The aim is to find the biaxial strain in the (010) plane at which Sr2TaBiO6 (Amm2) has a strain normal to the plane of −1.2 %, to within 0.2 %. Each run uses PBEsol in VASP 6.6.1. The accessible settings are limited to -2, -1, +1 and +2 %.

A first calculation at +1 % yields −0.9 %. It is established that a crystal that is stretched in a plane usually gets thinner across it. With the value so far too high, the search continues at +2 %. The result is −1.7 %. The search ends without a match. Settings +1 % and +2 % are neighbours, and their results bracket the target of −1.2 %. Neither is within the tolerance. The nearest result is −0.9 %, from +1 %. Linear interpolation places the target at about +1.4 %.